Goal: find among 9 crystals that contain nitrogen a crystal whose band gap is 2.481 eV, within 0.100 eV. Each candidate was calculated separately with RPBE+D3 in GPAW 26.7.0. Structure relaxation had been done in advance, with PBE. Each candidate's mean atomic mass was available before the search:

```
candidate             mean atomic mass (u)
Al6GaBN8 (Cm)                         22.2
Na2PbPN (P4/mmm)                      59.6
Ge3N4 (P6_3/m)                        39.1
Sn3N4 (P6_3/m)                        58.9
MgZnSiGeN4 (P1)                       30.8
Si3N4 (P6_3/m)                        20.0
Cu2PbPN (P4/mmm)                      75.9
AlGa2N3 (P6_3mc)                      34.7
LiZnN (half-Heusler)                  28.8
```

Among crystals that contain nitrogen, a higher mean atomic mass had mostly gone with a smaller band gap in earlier results, and we chose candidates accordingly.

The search began with Ge3N4. Its band gap was 1.947 eV.

This was too low, so a crystal with a lower mean atomic mass came next: AlGa2N3, whose mean atomic mass is 34.7 u. It gave 2.450 eV.

So this was the crystal in question, found after two runs.